### Choosing the pressure that gives Y3CF5 (P-62m) a target effective electron mass

We search for the pressure that gives Y3CF5 (P-62m) an effective electron mass of 0.456 mₑ within 0.010 mₑ. The effective electron mass is calculated with PBEsol in GPAW. Only the settings 0, 2, 4 and 6 GPa are available for calculation.

A first calculation at 0 GPa gives 0.660 mₑ. A value that is too high at the end of the range leaves only one direction open. This was the case for the first run. The next run used 2 GPa. The calculation gave 0.498 mₑ. The last step went the right way but not far enough. The next run, further on at 4 GPa, gives 0.426 mₑ. The settings 2 GPa and 4 GPa are neighbours among those available. The target of 0.456 mₑ lies between their results. Neither result is within the tolerance. The closer one comes from 4 GPa, with 0.426 mₑ. A straight line between the two results reaches the target at about 3.2 GPa.